### Finding the biaxial strain in the (10-10) plane that gives Al2O3 (R-3c) the wanted mean nearest-neighbour distance

At what biaxial strain in the (10-10) plane does the mean nearest-neighbour distance of Al2O3 (R-3c) come to 1.853 Å (within 0.002 Å)? To find out, we ran PET-MAD-S 1.6 calculations in UPET 0.3.1. Only a fixed set of settings is available for runs, namely -2.4, -1.6, -0.8 and 0 %.

Our first run is at -2.4 %, with a result of 1.825 Å.

We know that stretching a crystal usually moves its atoms apart. With the current value too low, that points toward -1.6 %, which comes out at 1.835 Å.

The last two runs, joined by a straight line, point to about -0.16 %. So we take 0 %, the closest available setting, which gives 1.857 Å.

The target sits between -1.6 % and 0 %, so we go to -0.8 % and get 1.846 Å.

Neither -0.8 % nor 0 % gets within the tolerance, even though the target of 1.853 Å lies between their results and no other setting sits between them. 0 % comes closest with 1.857 Å. Drawing a straight line between the two results gives about -0.29 % for the target.